The question is which of 13 crystals of space group R3m that contain carbon has a formation energy of -0.630 eV/atom, to within 0.050 eV/atom. The formation energy is calculated for one candidate at a time with UPET 0.3.1 at the PET-MAD-S 1.6 level.

The table below lists the volume per atom of each candidate, taken from calculations carried out previously.

```
candidate   volume per atom (Å³)
TaSi8SnC10                  11.3
NbTlGeC                     21.1
MgSnTeC                     24.7
Hf3Ga2PC4                   12.8
HfTiC                       14.7
Si7Ge4C3                    16.1
GePb3C4                     17.2
TiVC                        12.0
ZrMoSiC                     14.5
Nb5Ge2SnC2                  17.9
MoGeC2                      12.5
Si4PbC5                     11.9
TiTaCN                      10.5
```

The choice is guided by earlier results for crystals of space group R3m that contain carbon, in which the formation energy is mostly higher where the volume per atom is larger.

Starting with ZrMoSiC, one obtains a formation energy of -0.457 eV/atom. As the result exceeds the target, the next candidate should have a smaller volume per atom. Hf3Ga2PC4, with 12.8 Å³, yields -0.327 eV/atom. The result for Hf3Ga2PC4 has moved away from the target, contrary to the rule of thumb, so the volume per atom is evidently not all that matters. The search continues nonetheless. Being too high, the result points towards a smaller volume per atom. The choice falls on TiTaCN (10.5 Å³), which gives -1.285 eV/atom. A straight line through the last two results puts the target at a volume per atom of about 12.1 Å³. Of the remaining candidates, TiVC comes nearest (12.0 Å³), and it gives -0.662 eV/atom. This crystal therefore meets the requirement, and the search is complete.